The question is which of 12 crystals that contain lutetium comes within 30 cm⁻¹ of a maximum zone-centre phonon frequency without LO shift of 279 cm⁻¹. Calculations with MACE-MPA-0 in MACE 0.3.16 check one candidate at a time.

Each candidate already has a calculated bulk modulus. The values are these:

```
candidate   structure  bulk modulus (GPa)
Lu2CoPtC2        Pmmm                 148
LaLuTl2S4        C2/m                  33
LuMgNO         P4/mmm                 182
NaLuO2       I4_1/amd                 101
LuTiSeO6         P312                 142
LuScTi2O6       P-3m1                 178
Lu3MgO          Pm-3m                  81
LuNbC2           R-3m                 220
Lu4ZrSe4O4       C2/m                  73
La2LuYO6       P2_1/c                 139
LuTaSi2O8       I-4m2                 208
Ba2LuTaO6      P4/mmm                 138
```

Earlier results for crystals that contain lutetium show a trend: the bulk moduli and maximum zone-centre phonon frequencies without LO shift mostly rise together. This trend steers the choice of the next candidate. The search begins with LuTiSeO6, whose maximum zone-centre phonon frequency without LO shift is 645 cm⁻¹. The value is too high. Next comes LaLuTl2S4, with a lower bulk modulus of 33 GPa, and it gives 252 cm⁻¹. This crystal is the one the search looks for, and the search ends after two runs.